Tuning the minimum direct gap of MgTe (wurtzite) by thickness of a film with (11-20) faces

The aim is to find the thickness of a film with (11-20) faces that brings the minimum direct gap of MgTe (wurtzite) to 2.60 eV, within 0.01 eV. Each run is a PW91 calculation in SIESTA. For reference, the available settings are 6.8, 11.4, 16 and 20.5 Å, and no others.

We begin at 20.5 Å, which gives 2.55 eV. Since the first run already used the outermost setting and fell short, only one side of the range is left to try. With 11.4 Å, the value comes out at 2.69 eV. Since the runs at 11.4 Å and 20.5 Å bracket the target, we try 16 Å, which lies between them. The result is 2.60 eV. This falls within the tolerance, so the search is complete.

The following table gathers these runs in the sequence in which they were performed.

| thickness (Å) | minimum direct gap (eV) |
|---|---|
| 20.5 | 2.55 |
| 11.4 | 2.69 |
| 16 | 2.60 |